Screening of crystals of three elements for density

Which of 9 crystals of three elements has a density of 5.656 g/cm³, within 0.300 g/cm³? To answer this, the density is calculated for one candidate at a time with optB88-vdW in SIESTA.

Each candidate's mean atomic mass, known beforehand, is given in the following table.

| candidate | mean atomic mass (u) |
|---|---|
| Ca2CuO3 (Immm) | 32 |
| Pt2SnS6 (P-31m) | 78 |
| In7Sb3P4 (R3m) | 92 |
| Hg2TeSe (R3m) | 152 |
| YNbO4 (P-4m2) | 41 |
| YIO (P4/nmm) | 77 |
| LaIr3Si2 (P6/mmm) | 129 |
| ScAuO2 (P6_3/mmc) | 68 |
| Ni2AuSn (Heusler) | 108 |

For crystals of three elements, earlier results indicate that the density is mostly higher where the mean atomic mass is higher. This trend guides the choice. The search starts with Ni2AuSn, whose density is found to be 11.954 g/cm³. Because the last result is too high, Ca2CuO3 is chosen next for its lower mean atomic mass, 32 u. It yields 4.174 g/cm³. According to a linear estimate from the last two results, the target corresponds to a mean atomic mass of about 46 u. The nearest remaining candidate is YNbO4, at 41 u, which yields 5.822 g/cm³. This crystal is therefore the one sought, and the search ends.